**Formation energy across crystals of three elements: finding a crystal with a set value**

Problem: which of 15 crystals of three elements has a formation energy of −3.1551 eV/atom, within 0.0900 eV/atom? The formation energy is calculated for one candidate at a time with r2SCAN in GPAW. For every candidate, the mean atomic mass is known in advance:

| candidate | structure | mean atomic mass (u) |
|---|---|---|
| Al3Cu2Ir | Fmm2 | 66.71 |
| Ti3AlC2 | P6_3/mmc | 32.43 |
| ZnGa2S4 | I-4 | 47.58 |
| SrFe2As2 | I4/mmm | 69.83 |
| Ti3Cd2O8 | R-3m | 38.19 |
| TaVC2 | P-6m2 | 63.98 |
| Zn3Se2S | R3 | 64.36 |
| Zr3Si3N8 | C2 | 33.57 |
| Ta3CN2 | Amm2 | 97.15 |
| NbCu3Se4 | I-42m | 74.93 |
| MgTiO3 | Pnma | 24.03 |
| Li2InCd | F-43m | 60.28 |
| TaCoSi | half-Heusler | 89.32 |
| YB2C2 | P4/mbm | 26.91 |
| TlAuPd2 | P4_2/mmc | 153.55 |

Among crystals of three elements, earlier results show that the formation energy is mostly higher where the mean atomic mass is higher. This rule guides the search.

To start, we take Zn3Se2S, which gives −0.8933 eV/atom.

To bring the result down, the search picks a crystal with a lower mean atomic mass: MgTiO3 (24.03 u). It gives −3.1445 eV/atom.

That result matches the target of −3.1551 eV/atom, and the search stops after two runs.